**Finding a crystal with a chosen minimum direct gap among crystals that contain germanium**

The task is to find, among 9 crystals that contain germanium, one whose minimum direct gap is 0.292 eV to within 0.070 eV. Each candidate is calculated in turn with r2SCAN in GPAW 26.7.0. The structures were not relaxed with the same method: that step was done earlier with rev-vdW-DF2.

We already know the mean atomic mass of all candidates:

| candidate | structure | mean atomic mass (u) |
|---|---|---|
| GeBi2Sb2Se7 | P3m1 | 107 |
| GeSnTeSe | Pm | 99 |
| Ge4TeSe2S | Pm | 76 |
| Ge2BiSbSe5 | P3m1 | 97 |
| GeSe | wurtzite | 76 |
| MgGeO2 | Cm | 32 |
| GeBi3SbS7 | P3m1 | 87 |
| GeSnO2 | P4mm | 56 |
| MgGeO2 | P4/nmm | 32 |

We can be guided by a trend seen before in crystals that contain germanium: those with a higher mean atomic mass mostly have a smaller minimum direct gap.

A calculation for GeSnO2 comes first and yields 2.220 eV.

The result is above the target. The next candidate should have a higher mean atomic mass, so we take GeBi2Sb2Se7 (107 u) and obtain 0.275 eV.

The result fits the target of 0.292 eV, so this is the crystal we wanted. In all, the search took two runs.